# Search among crystals that contain tantalum for a wanted effective hole mass

Question: which of 9 crystals that contain tantalum has an effective hole mass of 1.54 mₑ, within 0.02 mₑ? The effective hole mass is calculated for one candidate at a time with revPBE in SIESTA 5.4.2. The structures used here were first relaxed with PBEsol.

Earlier calculations give the following band gap for the candidates.

<table>
<tr><th>candidate</th><th>structure</th><th>band gap (eV)</th></tr>
<tr><td>Ta2O5</td><td>Pmmn</td><td>2.123</td></tr>
<tr><td>SrLi2Ta2O7</td><td>I4/mmm</td><td>2.183</td></tr>
<tr><td>MgTa2O6</td><td>P4_2/mnm</td><td>2.894</td></tr>
<tr><td>SrLi2TaNbO7</td><td>P4/mmm</td><td>1.575</td></tr>
<tr><td>YTaO4</td><td>P2_1</td><td>3.153</td></tr>
<tr><td>Ba2TaAlO6</td><td>P4/mmm</td><td>0.896</td></tr>
<tr><td>SrLi2TaNbO7</td><td>I4mm</td><td>1.584</td></tr>
<tr><td>Li2TaNbO6</td><td>R-3</td><td>2.813</td></tr>
<tr><td>Li2TaNbO6</td><td>R3</td><td>3.456</td></tr>
</table>

Among crystals that contain tantalum, those with a larger band gap have mostly had a larger effective hole mass in earlier results. The choice follows this trend.

For Li2TaNbO6 (R-3), calculated first, the result is 1.74 mₑ. A smaller band gap should lower the result. Candidate SrLi2Ta2O7 (2.183 eV) gives 1.54 mₑ. This crystal meets the target within tolerance, found after two runs. End of search.